# Search over biaxial strain in the (11-20) plane for the strain normal to the plane of ZnTe (P6_422)

At which biaxial strain in the (11-20) plane does ZnTe (P6_422) reach a strain normal to the plane of -1.804 %, within 0.200 %? Runs with PBEsol in the unnamed code answer this. The available settings are -2.4, -1.2, +1.2 and +2.4 %, and no others can be run.

Starting at +1.2 %: -0.943 %. Current result: too high. Because a crystal that is stretched in a plane usually gets thinner across it, +2.4 % is the setting to try next. The run gives -1.811 %. This is within tolerance of the target, so the search ends.